The task is to find, among 9 crystals that contain zinc, a crystal with a formation energy of −0.37 eV/atom within 0.06 eV/atom. We use LDA in CP2K 2026.2 and treat the candidates one by one.

We know the mean atomic mass of all candidates in advance, as the table below shows.

```
candidate	structure	mean atomic mass (u)
ZnPbAsP	P3m1	94.6
Zn3Se2S	P3m1	64.4
ZnCdSeS	Amm2	72.2
Zn2SiGeP4	Pc	44.4
MgZnCdS3	C222_1	49.7
ZnSnO2	P2_1/m	54.0
Mg3Zn2O5	I4/mmm	28.4
ZnNiAg	P-62m	77.3
Zn5CdO6	P3m1	44.6
```

Earlier calculations on crystals that contain zinc reveal a trend: the crystals with a higher mean atomic mass mostly show a higher formation energy as well. The search follows this trend. We take ZnPbAsP first and obtain a formation energy of 0.00 eV/atom. This result is too high, so we turn to a crystal with a lower mean atomic mass: ZnNiAg, whose mean atomic mass is 77.3 u. It gives 0.09 eV/atom. Against the rule of thumb, the result for ZnNiAg moves away from the target. The mean atomic mass is thus only part of the picture, and we go on. We are above the target and move to Zn3Se2S, whose mean atomic mass of 64.4 u is lower. This gives −0.76 eV/atom. The last two results, joined by a straight line, point to a mean atomic mass of about 70.3 u. Of the candidates left, ZnCdSeS (72.2 u) comes closest, and its calculation returns −0.37 eV/atom. The search ends with ZnCdSeS, whose value of −0.37 eV/atom matches the target.